Crystals that contain chlorine with a given band gap

The search seeks, among 10 crystals that contain chlorine, one with a band gap of 3.027 eV to within 0.100 eV, calculating each candidate in turn with PBE0@PBE in GPAW. The calculations use structures relaxed earlier with PBE+D3(BJ). The candidates, with their known mean atomic mass:

\begin{tabular}{lr}
\hline
candidate & mean atomic mass (u) \\
\hline
ZnCd2Cl6 (C2/m) & 55.88 \\
CdCl2 (CdI2 type) & 61.10 \\
BiSeCl (Pnma) & 107.80 \\
Re3S4Cl (P-1) & 90.29 \\
MgCl2 (CdI2 type) & 31.74 \\
LiBiCl4 (C2/m) & 59.62 \\
HfCl4 (P2/c) & 64.06 \\
HfNCl (Pmmn) & 75.98 \\
NbBr2Cl2 (Cm) & 64.72 \\
BiClO (P4/nmm) & 86.81 \\
\hline
\end{tabular}

In earlier results for crystals that contain chlorine, those with a higher mean atomic mass mostly showed a smaller band gap. Candidates are chosen with this in mind. Calculation begins with HfNCl, whose band gap is 4.014 eV. To lower the result, BiClO, with a higher mean atomic mass of 86.81 u, is calculated next: 4.317 eV. Against the rule of thumb, BiClO lies further from the target, a sign that mean atomic mass is not all that counts. To lower the result, BiSeCl, with a higher mean atomic mass of 107.80 u, is calculated next: 2.995 eV. BiSeCl meets the target of 3.027 eV with 2.995 eV, after three runs.